# Which of the crystals that contain boron has the wanted density

We look among 13 crystals that contain boron for one whose density is 3.5 g/cm³, to within 0.2 g/cm³. Each candidate is calculated separately with SevenNet-0 in SevenNet. The mean atomic mass is known for all candidates. Here it is:

| candidate | structure | mean atomic mass (u) |
|---|---|---|
| AlB4N5 | R3m | 14.03 |
| Sc3MnBC3 | Cm | 29.58 |
| GaInB2N4 | Cm | 32.77 |
| Al2B3Sb5 | Imm2 | 69.52 |
| HfCdB2O6 | R-3 | 40.85 |
| Ag6Si2B | P-62m | 79.36 |
| GaBP2 | P3m1 | 35.62 |
| SiPbB2O6 | R-3 | 35.29 |
| Al2B3P2N3 | Cm | 19.04 |
| In3BN4 | Pm | 51.41 |
| Al2GaBSb4 | P3m1 | 77.69 |
| LuNi2B2C | I4/mmm | 54.33 |
| Ti2Co21B6 | Fm-3m | 48.21 |

The choice is guided by earlier results for crystals that contain boron, in which a higher mean atomic mass mostly meant a higher density.

1. Starting with LuNi2B2C, we get a density of 8.5 g/cm³.
2. Above target. Next is AlB4N5, with a lower mean atomic mass of 14.03 u. Result: 3.4 g/cm³.

That fits, so the search stops with this crystal after two runs.